## Search among crystals of space group P-3m1 that contain sulfur for a crystal with a set minimum direct gap

Among 8 crystals of space group P-3m1 that contain sulfur, a crystal with a minimum direct gap of 1.135 eV, within 0.100 eV, is sought. Candidates are calculated one after the other with G0W0@PBE in VASP 6.6.1. The structures used here had been relaxed beforehand with PBEsol. Known values of the mean atomic mass are available for every candidate, as listed here.

| candidate | mean atomic mass (u) |
|---|---|
| LiGaS2 | 35.20 |
| Pb3SeS2 | 127.45 |
| Y2SO2 | 48.37 |
| Na3LiS4 | 25.52 |
| K2BaS2 | 55.93 |
| CdPb2SeS2 | 111.65 |
| BaAg2S2 | 83.44 |
| La2SO2 | 68.38 |

The selection is guided by a trend seen in earlier results for crystals of space group P-3m1 that contain sulfur: where the mean atomic mass is higher, the minimum direct gap is mostly smaller.

A first calculation was made for BaAg2S2, giving 1.613 eV. That is too high, so the next candidate should have a higher mean atomic mass: CdPb2SeS2, with a mean atomic mass of 111.65 u. It gives 1.138 eV. With this result, the crystal sought is identified, and the search is stopped.